I want to find which of 13 crystals of 5 elements has a Young's modulus of 289 GPa, within 6 GPa. I calculate the Young's modulus for one candidate at a time with PBEsol in the unnamed plane-wave code. I collected the mean nearest-neighbour distance of the candidates from earlier calculations:

| candidate | mean nearest-neighbour distance (Å) |
|---|---|
| Al2GaIn2B3P8 (Pm) | 2.165 |
| Mg2CoNi4RhC2 (I4/mmm) | 2.047 |
| BaScBO3F2 (P-62c) | 1.803 |
| Al3Ga2InAs5P (Cm) | 2.437 |
| Sr2ScMnO5F (Pmmm) | 2.069 |
| Sc2AlGa4InO12 (P1) | 1.879 |
| Cu2HgSiSe3S (Cm) | 2.294 |
| ZnCuAgSiS4 (I-4) | 2.232 |
| AlGa3InBP6 (P1) | 2.212 |
| Mg4SiGeSn2N8 (P1) | 1.928 |
| Mg2GeSnAs2P2 (C2) | 2.438 |
| BaSr2CaSb2O (I4mm) | 2.794 |
| AlGaInB5N8 (Pm) | 1.626 |

From what I have seen before for crystals of 5 elements, the Young's modulus tends to fall as the mean nearest-neighbour distance rises. I pick candidates on that basis.

Candidate 1 is Al2GaIn2B3P8. Result: 142 GPa. That is too low, so next is a crystal with a smaller mean nearest-neighbour distance: BaScBO3F2, at 1.803 Å. It gives 83 GPa. With BaScBO3F2 the result got further from the target, so the mean nearest-neighbour distance alone does not decide it. To bring the value up I chose AlGaInB5N8, whose mean nearest-neighbour distance of 1.626 Å is smaller. Its result is 292 GPa. This is within tolerance, so the search ends here after three runs.